Task: find the biaxial strain in the (111) plane that brings the volume per atom of AlRu (CsCl type) to 13.86 Å³. The result may deviate by 0.03 Å³. We compute with rev-vdW-DF2 in CP2K 2026.2. Only the following settings can be computed: -1, 0, +1 and +2 %.

The search begins at 0 %. This gives 13.50 Å³. The value so far is too low. We know that stretching a crystal usually gives it more volume. The next setting is therefore +2 %. It gives 13.88 Å³. That lies within the tolerance. The search took two runs.